Target lattice parameter a of Ti2NbVO8 (Cmm2): search over pressure

For Ti2NbVO8 (Cmm2), the pressure is varied until the lattice parameter a is 6.50 Å within 0.01 Å. All runs use PBEsol in VASP 6.6.1. Calculations can be run at 0, 3, 6 and 12 GPa only.

At 0 GPa the result is 6.53 Å.

The value so far is too high. Since pressure usually shortens the lattice parameters, the next run uses 3 GPa, which gives 6.50 Å. This is within the tolerance. The search is complete after two runs.